Finding the share of S replaced by Se that sets the lattice parameter a of LiSbS2 (P2_1/m)

Question: at which share of S replaced by Se does the lattice parameter a of LiSbS2 (P2_1/m) reach 5.683 Å, within 0.007 Å? We answer this with PET-OMat-S calculations in UPET 0.3.1. Runs are only possible at 0, 25, 50 and 75 %.

Run 1 is at 25 % and gives 5.650 Å.
The result lies below the target. A second run at 0 % should show the direction. It gives 5.569 Å.
That step moved away from the target. Going the other way, we try 50 %. This gives 5.684 Å.
This matches 5.683 Å within the tolerance. No further runs are needed.